Among 13 films with (110) faces, an ionisation energy of 5.40 eV, within 0.10 eV, is sought. Each candidate is calculated in turn with PBEsol in VASP. Earlier calculations provide the band gap listed below for each candidate.

| candidate | crystal structure | film | band gap (eV) |
|---|---|---|---|
| LiGaS2(110) | Pna2_1 | 10.1 Å | 1.85 |
| CsKS(110) | half-Heusler | 10.9 Å | 1.80 |
| SnSiO4(110) | C222_1 | 5.1 Å | 2.67 |
| Zr3Sn3Se2S10(110) | – | 8 Å, Se at the surface | 0.73 |
| CsBr(110) | CsCl type | 18.0 Å | 3.98 |
| In2Se3(110) | Imm2 | 11.6 Å | 1.17 |
| Na3BrCl2(110) | I4/mmm | 8.6 Å | 4.67 |
| TiSnS4(110) | Imma | 5.0 Å | 0.73 |
| InP(110) | zinc blende | 4.2 Å | 1.70 |
| Sn(110) | diamond | 9.3 Å, H-capped | 0.53 |
| CaBrCl(110) | P2/m | 7.1 Å | 4.58 |
| TiPtSn2Te8(110) | – | 11 Å, Ti at the surface | 0.40 |
| Sc4AlN5(110) | I4/m | 9.8 Å | 0.70 |

Among films with (110) faces, those with a larger band gap have mostly had a higher ionisation energy in earlier results, and the search uses this. The search starts with Sn(110), which gives 4.51 eV. The result lies below the target, so InP(110) is tried next, as its band gap is larger (1.70 eV). It gives 5.38 eV. That is close enough to the target, and this crystal is the one looked for.